**Setting the volume per atom of GaInTeSe (R3m) by varying the biaxial strain in the (0001) plane**

The aim of this part is to find the biaxial strain in the (0001) plane at which the volume per atom of GaInTeSe (R3m) reaches 29.1 Å³, to within 0.1 Å³, using LDA calculations in GPAW. Only the settings -3, -1.5, 0, +1.5 and +3 % were available for the runs.

The first run, at 0 %, gives 28.1 Å³.

Physics gives a clear hint here: stretching a crystal usually gives it more volume. With the value too low, the next setting to try was +1.5 %, and it produced 28.6 Å³.

A linear estimate from the last two runs puts the target near +3.0 %, so I chose the nearest available setting, +3 %, where the result is 29.1 Å³.

This meets the target of 29.1 Å³ within the tolerance, which brought the search to an end.